The study seeks the strain along [110] under uniaxial stress at which K2SeBr6 (Fm-3m) has a transverse strain of -0.27 %, within 0.03 %. We run PBE in VASP to find it. Runs are available at -1, -0.5, +0.5 and +1 % and at no other setting.

The search begins at -1 %, which gives 0.28 %. With the value too high, the study turns to the side that the physics favours, because a crystal that is stretched in one direction usually shrinks across it. It runs +0.5 % and obtains -0.14 %. The linear estimate from the last two runs points to about +0.96 %, so we run at +1 %, the closest available setting. It yields -0.28 %. This falls inside the tolerance, and no further run is needed.